## Ge3N4 (P6_3/m): strain along [1-100] under uniaxial stress required for a given band gap

Task: find the strain along [1-100] under uniaxial stress at which the band gap of Ge3N4 (P6_3/m) reaches 1.983 eV, within 0.010 eV. Calculations use PBEsol in VASP. Calculations are restricted to the settings 0, +0.75, +1.5 and +2.25 %.

At 0 %, the first calculation yields 2.108 eV.

Setting +1.5 % was chosen next. The first run, at the end of the available range, had given a value above the target, which leaves only settings on one side. The run with +1.5 % gives 2.015 eV.

A straight line through the two latest points meets the target near +2.02 %, so +2.25 % is chosen. Result: 1.960 eV.

The target of 1.983 eV lies between the results for +1.5 % and +2.25 %, which are neighbouring settings, but neither result falls within tolerance. The closest is +2.25 %, at 1.960 eV. Linear interpolation between the two reaches the target at about +1.94 %. The search ends without a matching setting.